Which strain along [001] under uniaxial stress brings GaPt3 (Cu3Au type) to the wanted Fermi velocity

The question was at which strain along [001] under uniaxial stress the Fermi velocity of GaPt3 (Cu3Au type) reaches 3.385 ×10⁵ m/s, within 0.005 ×10⁵ m/s. I answered it with PBE calculations in SIESTA. For the setting itself, the options are limited to 0, +1.5, +3 and +4.5 %.

First I tried +1.5 % and got 3.373 ×10⁵ m/s. Since the value was too low and a single run gives no direction, I tried +3 % next and got 3.349 ×10⁵ m/s. Since the last step went the wrong way, I switched to 0 % on the other side and got 3.386 ×10⁵ m/s. This lands close enough to the target of 3.385 ×10⁵ m/s, and the search ended after three runs.